The question addressed was which of 11 crystals of space group P2_1/m attains a mean nearest-neighbour distance of 2.477 Å, within 0.040 Å. The mean nearest-neighbour distance was calculated successively for single candidates, using PBEsol with CP2K.

Known values of the mean atomic mass for the candidates are listed as follows.

| candidate | mean atomic mass (u) |
|---|---|
| HfGeO4 | 52.52 |
| CsPH2O4 | 28.74 |
| RbClO3 | 33.78 |
| Pd2SiGe | 78.39 |
| Hf2GeN4 | 69.38 |
| HfTiO4 | 48.39 |
| GeSn2N4 | 52.30 |
| HfSn2N4 | 67.42 |
| CsAsH2O4 | 34.23 |
| NbMo3 | 95.19 |
| Ni2SiGe | 54.53 |

Among crystals of space group P2_1/m, a higher mean atomic mass has mostly been found together with a larger mean nearest-neighbour distance in earlier results. The choice of the next candidate is guided by this.

CsPH2O4 was calculated first, yielding a mean nearest-neighbour distance of 1.477 Å. A result below the target was obtained, so Pd2SiGe was selected, having a higher mean atomic mass of 78.39 u. The calculation gave 2.460 Å. The target of 2.477 Å is thus met within the tolerance, and the search is concluded after two runs.